On the pressure at which Y2TaN3O (Immm) attains a prescribed band gap

We seek the pressure at which Y2TaN3O (Immm) attains a band gap of 1.157 eV, within 0.008 eV, using HSE06 calculations in the unnamed code. Calculations are, however, available only at 0, 5, 10 and 15 GPa, so the answer must be drawn from these settings alone.

We begin at 0 GPa, which gives 1.212 eV. At the extreme setting tried first, the value came out too high. This leaves only the settings on one side of it, and of these 5 GPa is the next to be tried, yielding 1.159 eV. This agrees with the target of 1.157 eV to within the tolerance, and the search ends after two runs.